At which biaxial strain in the (100) plane does the density of Nb3WO8 (Cmmm) reach 6.94 g/cm³, within 0.01 g/cm³? Calculations with PBEsol in VASP 6.6.1 answer this. Values are available at -0.75, 0, +0.75 and +1.5 %. Other settings have no entries.

Run 1 is at 0 %. The result is 7.11 g/cm³. So far the result is too high. We know that stretching a crystal usually lowers its density. This points to +0.75 %, which gives 7.03 g/cm³. A straight line through the last two runs reaches the target at about +1.59 %. The nearest available setting is +1.5 %. It gives 6.94 g/cm³. The target is met within the tolerance. The search ends after three runs.